## Search over pressure for a set lattice parameter a in TiO2 (I4_1/amd)

The aim is to find the pressure at which the lattice parameter a of TiO2 (I4_1/amd) reaches 3.7727 Å, to within 0.0009 Å. Calculations with PBEsol in Quantum ESPRESSO 7.5 are used for this. Calculations are restricted to 0, 2.5, 5 and 7.5 GPa, with no values in between.

The first run, at 5 GPa, gives 3.7595 Å. 2.5 GPa is chosen next because the value is too low and pressure usually shortens the lattice parameters. It gives 3.7657 Å. By a linear estimate the target lies at about -0.3 GPa. The nearest setting is 0 GPa, and it returns 3.7728 Å. That is close enough to 3.7727 Å, and the search finishes here.